## Tuning the maximum atomic spin moment of Fe4CoPt3 (I4/mmm) by biaxial strain in the (001) plane

Fe4CoPt3 (I4/mmm), maximum atomic spin moment. Want 2.806 μB, within 0.005 μB. Will scan biaxial strain in the (001) plane. LDA calculations in FLEUR MaX-R8.1. Crystal structures: relaxed with PBE first. The values here were calculated on those. We can compute at -1.2, 0, +1.2 and +2.4 % and at no other settings.

First run at 0 %: 2.741 μB. Too low. One run does not show which way to go. Second run at +1.2 %: 2.770 μB. From a straight line through the last two results: about +2.7 %. Nearest setting, +2.4 %, gives 2.807 μB. Close enough to 2.806 μB. Search done after three runs.